**Finding a crystal with a given Fermi velocity among crystals of four elements**

The question was which of 12 crystals of four elements had a Fermi velocity of 2.976 ×10⁵ m/s, within 0.200 ×10⁵ m/s. We calculated the Fermi velocity one candidate at a time, with WC in GPAW 26.7.0. The geometries came from an earlier relaxation with r2SCAN. For every candidate the mean atomic mass was on hand from the start, listed in the table below.

| candidate | structure | mean atomic mass (u) |
|---|---|---|
| HfTaSiC | R3m | 99.88 |
| CuPdSnBi | P3m1 | 124.41 |
| AlGaSbN | Pmm2 | 58.12 |
| PtGeTeSe | P4/mmm | 118.57 |
| CoNiSiGe | Pmm2 | 54.59 |
| InCuAgIr | Pmmm | 119.61 |
| LiCdPtSn | F-43m | 108.28 |
| CuAgSnBi | P3m1 | 124.78 |
| CuAuSnBi | P3m1 | 147.05 |
| TiTaSiC | R3m | 67.23 |
| CuGeTeSe | P4/mmm | 85.69 |
| HgSnTeS | P4/mmm | 119.74 |

We relied on a trend from earlier results for crystals of four elements: a higher mean atomic mass mostly came with a higher Fermi velocity.

First up was CuGeTeSe. Its Fermi velocity was 6.080 ×10⁵ m/s.

The value was too high. Next came AlGaSbN, a crystal with a lower mean atomic mass (58.12 u), and it gave 7.624 ×10⁵ m/s.

For AlGaSbN the value went the wrong way, which showed that mean atomic mass did not tell the whole story. The search continued. Since the result was above the target, we moved to a lower mean atomic mass and took CoNiSiGe (54.59 u), which gave 3.051 ×10⁵ m/s.

So this was the crystal we had been looking for.